A change in volume per atom of −0.90 %, within 0.20 %, is to be found among 12 point defects in crystals that contain gallium. Calculations with HSE06 in VASP are carried out for one candidate at a time.

From earlier calculations, the distance to the site's neighbours is known for each of the candidates. The table below gives these values.

```
candidate,crystal structure,defect,mean distance to neighbours (Å)
GaCuTe2,I-42d,"Zn-doped, cell of 40 atoms",2.666
Ga4SnSb2Se,I-42m,"As-doped, cell of 40 atoms",2.489
GaInO3,P6_3/mmc,25% Al,1.890
Ga2In3P5,I-4m2,10% Te,2.778
GaP,zinc blende,"B-doped, cell of 54 atoms",2.079
Ga2Te5,I4/m,12.5% Zn,2.677
GaN,rock salt,12.5% Co,2.059
AgGaS2,I-42d,25% In,2.460
InGaZnO4,R3m,"Sb-doped, cell of 28 atoms",2.274
Ga2CuAgTe2Se2,C2,10% Zn,2.548
Sc2GaIn2N5,R3m,20% C,2.343
YGaO3,P6_3cm,"Al-doped, cell of 30 atoms",1.900
```

Among point defects in crystals that contain gallium, earlier results indicate that the change in volume per atom is mostly larger where the distance to the site's neighbours is larger. The candidates are selected with this in mind.

The search begins with Sb-doped InGaZnO4, and its change in volume per atom is found to be 1.84 %. To lower the result, a crystal with a smaller distance to the site's neighbours is required, and Al-doped YGaO3, with 1.900 Å, is selected. It gives −0.89 %. Since this value lies within the tolerance, the crystal is identified as the one that was sought, two runs having been made in all.